Using HSE06@PBE in GPAW, we search for the biaxial strain in the (10-10) plane that gives BaAg2S2 (P-3m1) a band gap of 2.001 eV, within 0.002 eV. The calculations start from structures that had already been relaxed with PBEsol. The settings available for the runs were -3, -1.5, 0, +1.5 and +3 %, and no others.

The first run, at 0 %, gives 1.980 eV.

Since the value is too low and one run leaves the direction open, we add a run at +3 %, giving 1.808 eV.

That moved away from the target, so the next run is on the other side, at -1.5 %, with 1.994 eV.

We are closer, but not there yet, so we continue in the same direction to -3 %, which gives 2.000 eV.

Since the result now agrees with the target within the tolerance, no further runs are needed.